Here the aim is to adjust the pressure until the product of resistivity and mean free path of LaTe (rock salt) comes within 0.1 ×10⁻¹⁶ Ω m² of 13.3 ×10⁻¹⁶ Ω m². Each run is a calculation with PBEsol in the unnamed plane-wave code. The calculations can be carried out only at the following settings: 0, 1.5, 3 and 4.5 GPa.

Our starting point is 0 GPa, which gives 13.7 ×10⁻¹⁶ Ω m². Since the first run sat at the edge of the available settings and its value was too high, the remaining settings all lie on one side. Of these, 3 GPa is tried next and gives 13.3 ×10⁻¹⁶ Ω m². The value agrees with the target of 13.3 ×10⁻¹⁶ Ω m² within the tolerance, which concludes the search after two runs.